### Search for a target effective electron mass among crystals of space group P-6m2

This section searches 15 crystals of space group P-6m2 for an effective electron mass of 0.642 mₑ, with a tolerance of 0.020 mₑ. The effective electron mass of each candidate is computed in turn with GPAW at the r2SCAN level. From earlier calculations, the band gap of each candidate is known. The values are given in the following table.

```
candidate  band gap (eV)
BeIn2P2S            0.46
NaCdCO3F            2.97
NaSrCO3F            4.18
Y2BeP2S             1.34
Ca5ZnO6             2.74
Ca3SeS2             2.33
RbSrCO3F            4.79
CaZnO2              1.26
Cs3Br2F             4.75
HfAg2PbO4           0.47
ZrSiO4              5.41
Ba2TlPCl2           0.79
SrLi4CS             0.54
KSrCO3F             4.74
HfSiO4              5.36
```

For crystals of space group P-6m2, earlier results indicate that the effective electron mass is mostly larger when the band gap is larger. This rule guided the next choice. For the first candidate, NaCdCO3F, the result is 0.456 mₑ. The result is too low, so a crystal with a larger band gap is chosen next: ZrSiO4, with 5.41 eV. It gives 0.673 mₑ. From the last two results, a linear estimate gives roughly 5.06 eV for the band gap. The candidate left that comes nearest is RbSrCO3F (4.79 eV). It gives 0.571 mₑ. A straight line through the last two results puts the target at a band gap of about 5.22 eV. Of the candidates left, HfSiO4 comes nearest, with 5.36 eV, and it gives 0.653 mₑ. Since the result agrees with 0.642 mₑ, this crystal is the one that was looked for.